This entry determines the strain along [100] under uniaxial stress at which Mn2Ni5Pt (Pmmm) attains a density of 10.83 g/cm³, within a tolerance of 0.01 g/cm³. The calculations use PBEsol and were run in VASP 6.6.1. The available settings are restricted to -1, 0, +1 and +2 %, and no intermediate values can be computed.

A first calculation at 0 % yields 10.86 g/cm³. The value obtained so far is too high. Since stretching a crystal usually lowers its density, the next run is made at +2 %, which gives 10.79 g/cm³. Drawing a straight line through the two most recent results, one expects the target at roughly +0.9 %. At +1 %, the nearest setting to this, the value is 10.83 g/cm³. It agrees with the target of 10.83 g/cm³ within the tolerance, which concludes the search.

All runs discussed in this entry are summarised in the table below, in chronological order.

```
strain (%)  density (g/cm³)
0                     10.86
2                     10.79
1                     10.83
```